The biaxial strain in the (110) plane required for OsO2 (rutile) to have a Drude plasma energy of 3.738 eV, within a tolerance of 0.020 eV, is found through a series of PBEsol calculations in VASP. Calculations are available only at the settings -4.5, -3, -1.5 and 0 %.

At -4.5 %, the initial run gives 3.832 eV. The value from the first run, made at the end of the available range, is too high. The search accordingly moves to the settings that remain on one side, beginning with -1.5 %, which gives 3.546 eV. The last two runs, joined by a straight line, point to roughly -3.5 %. At -3 %, the closest setting that can be used, the result is 3.739 eV. With the result inside the tolerance, the search is complete after three runs.